For HfTi7Si7Ge (Pm), find the pressure that gives a lattice parameter b of 3.626 Å, to within 0.001 Å. You compute each setting with PBEsol in GPAW. Only the settings 0, 1.5, 3 and 4.5 GPa are available for runs.

A first calculation at 0 GPa gives 3.655 Å. The current value is too high. From physics we know that pressure usually shortens the lattice parameters, so 3 GPa is the sensible next choice. It yields 3.635 Å. A linear estimate from the last two runs points to about 4.3 GPa. You take the closest setting, 4.5 GPa, and get 3.626 Å. With this result the search is complete.